For SrHf7 (Pmm2) we ask which biaxial strain in the (001) plane gives a mean nearest-neighbour distance of 3.101 Å within 0.002 Å. The answer comes from a series of PBEsol calculations carried out in VASP 6.6.1. We can only run the calculation at the following settings: 0, +0.75, +1.5 and +2.25 %.

The starting run at +2.25 % comes out at 3.109 Å. So far the result is too high. We know that stretching a crystal usually moves its atoms apart, and this tells us which side to move to. The next setting is +0.75 %, and it gives 3.089 Å.

Drawing a straight line through the last two points, we expect the target at about +1.65 %. At +1.5 %, the nearest setting we can use, the result is 3.102 Å. That is within the tolerance, and the search ends here.